At which biaxial strain in the (0001) plane does the mean nearest-neighbour distance of InAg (P-3m1) reach 2.936 Å, within 0.002 Å? We answer this with calculations using PBE in VASP. Runs are available at 0, +1, +2 and +3 % and at no other settings.

Our starting point is 0 %, which gives 2.963 Å.

The value from the first run, made at the end of the range, is too high. The remaining settings all lie on one side, so +2 % comes next. It yields 2.937 Å. That is within the tolerance, and no further runs are needed.